# Finding the share of O replaced by S that gives Na2O (antifluorite) a chosen maximum zone-centre vibration frequency

At which share of O replaced by S does the maximum zone-centre vibration frequency of Na2O (antifluorite) reach 269 cm⁻¹? We allow a tolerance of 5 cm⁻¹ and find the answer with PBEsol calculations in Quantum ESPRESSO. Before we look for an answer, keep in mind that calculations can only be run at a fixed set of settings, namely 0, 25, 75 and 100 %.

We begin at 25 %. This first run gives 324 cm⁻¹. So far the value is too high. To learn which way to move, we need a second point, and we take it at 100 %. The result is 244 cm⁻¹. If we draw a straight line through the last two results, it meets the target at roughly 77 %. We take the closest available setting, 75 %, and get 269 cm⁻¹. The result at 75 % is 269 cm⁻¹, and this is close enough to 269 cm⁻¹. In total we needed three runs.

The following table gathers the runs we have just walked through, from first to last.

| share replaced (%) | max. vibration at Γ (cm⁻¹) |
|---|---|
| 25 | 324 |
| 100 | 244 |
| 75 | 269 |